Target for this series: a band gap of 1.30 eV for Si6GeC5 (P31m), within 0.01 eV, by adjusting the shear strain between [1-100] and [0001]. Calculations are done with PBEsol in the unnamed plane-wave code. The accessible settings are limited to 0, +1.5, +3 and +4.5 %, and the answer is therefore confined to these values.

The initial run at 0 % returned 1.40 eV. Because the first run was made at the extreme setting and its result was too high, the search can proceed in one direction only. The run at +3 % followed and gave 1.34 eV.

A straight line through the last two runs reaches the target at about +5.0 %. The nearest available setting, +4.5 %, gave 1.30 eV. The target is thus met within the tolerance, and the search concludes.